## A search among crystals that contain scandium for a given longitudinal speed of sound

It is asked which of 11 crystals that contain scandium has a longitudinal speed of sound of 8.0 km/s, within 0.2 km/s. The longitudinal speed of sound is calculated with PET-MAD-S 1.6 in UPET 0.3.1 for one candidate at a time.

From earlier calculations, the volume per atom is known for each of the candidates. The table below gives these values.

| candidate | structure | volume per atom (Å³) |
|---|---|---|
| YScAl4N6 | Pm | 10.50 |
| Sc3InN4 | I4/mmm | 11.66 |
| NaSc2AgTe2Se2 | P4/mmm | 24.15 |
| ScAl2GaN4 | Pm | 11.62 |
| NaScAg2P2 | P-62m | 18.30 |
| Y2ScInN4 | Cm | 13.38 |
| Y2ScInN4 | P2/m | 13.31 |
| Sc4AlGa3N8 | P-4 | 12.72 |
| YSc2F9 | Cmmm | 17.78 |
| Sc3Ga2InN6 | P2/m | 10.93 |
| ScInAg2S4 | I-4 | 24.40 |

Earlier results for crystals that contain scandium show that those with a larger volume per atom mostly have a lower longitudinal speed of sound. This is used to guide the choice of candidates. As the first candidate, Y2ScInN4 (P2/m) is taken. Its longitudinal speed of sound comes out as 7.1 km/s. A crystal with a smaller volume per atom is needed because the last value is too low. The choice falls on YScAl4N6 (volume per atom 10.50 Å³), which gives 7.9 km/s. With this, the crystal that was sought has been found.